The target is a transverse strain of 0.7 % for Cs2InAgCl6 (Fm-3m), with a tolerance of 0.1 %. The strain along [111] under uniaxial stress is varied, and each setting is calculated with PBEsol in VASP 6.6.1. Only the values -2, -1, +1 and +2 % can be sampled in the calculations.

A first run at −1 % yields 0.3 %. The last value was too low. It is known that a crystal that is stretched in one direction usually shrinks across it. This points to −2 % as the next setting. The run gave 0.7 %. This result lies close enough to the target of 0.7 %. The search stops after two runs.